The biaxial strain in the (010) plane giving SnSiO4 (Cmmm) a band gap of 4.97 eV (within 0.04 eV) is sought. Each run uses PBE0@PBE in GPAW. Structures relaxed beforehand with PBEsol. Runs are available only at -1.5, -0.75, 0, +0.75 and +1.5 %.

The first calculation, at +1.5 %, gives 4.35 eV. Result of the first run is below the target. That run already sat at the limit of the range, so the search can only move one way. +0.75 % gives 4.56 eV.

A line through the last two results gives about −0.71 %. Nearest setting is −0.75 %, result 4.96 eV. This is within the tolerance around the target of 4.97 eV, so the search ends here after three runs.

Run list, in order of execution:

```
strain (%)  band gap (eV)
1.5                  4.35
0.75                 4.56
−0.75                4.96
```